The goal is the pressure that brings the Fermi velocity of GaAuTe2 (R-3m) to 8.76 ×10⁵ m/s, within 0.03 ×10⁵ m/s. We calculate with PBE+D3 in CP2K. The data set contains runs at 0, 1, 2 and 4 GPa only.

At 1 GPa, the first calculation yields 8.61 ×10⁵ m/s. Since the value is too low and one run gives no direction, the next run goes to 4 GPa. It returns 8.99 ×10⁵ m/s. A straight line through the two latest runs hits the target at roughly 2.2 GPa. At 2 GPa, the nearest available setting, the result is 8.75 ×10⁵ m/s. With this result inside the tolerance, the search is complete.